**Searching crystals that contain cadmium for a target band gap**

Target: a band gap of 1.011 eV, within 0.060 eV, among 10 crystals that contain cadmium. Candidates were calculated one by one with r2SCAN in VASP. Relaxation of the structures had been done with PBE ahead of these runs.

The mean atomic mass is already known for each candidate:

| candidate | mean atomic mass (u) |
|---|---|
| Mn6Cd2CN (P4/mmm) | 58 |
| MgZn3Cd2O6 (Cm) | 45 |
| YCd4SbO4 (P4/mmm) | 72 |
| CdNiO2 (Fd-3m) | 51 |
| CdAl2O4 (spinel) | 33 |
| Cd7Se2S5 (R3m) | 79 |
| Hf2Cd (I4/mmm) | 156 |
| Cd5TeSe2S2 (I-4m2) | 91 |
| Mg3CdO4 (P3m1) | 31 |
| Li2ZnCdP2 (R3m) | 42 |

The choice is guided by earlier results for crystals that contain cadmium: in these, a higher mean atomic mass usually comes with a smaller band gap.

First up is Mg3CdO4: its band gap comes out at 1.604 eV.

Too high. A higher mean atomic mass should help, so CdNiO2 (51 u) comes next, giving 0.320 eV.

A linear estimate from the last two points suggests a mean atomic mass near 40 u. The closest remaining candidate is Li2ZnCdP2, at 42 u, giving 1.356 eV.

Linearly, the target should lie at a mean atomic mass of about 45 u. The nearest remaining crystal is MgZn3Cd2O6 (45 u), which gives 0.983 eV.

That identifies the crystal sought, and no further candidates are needed.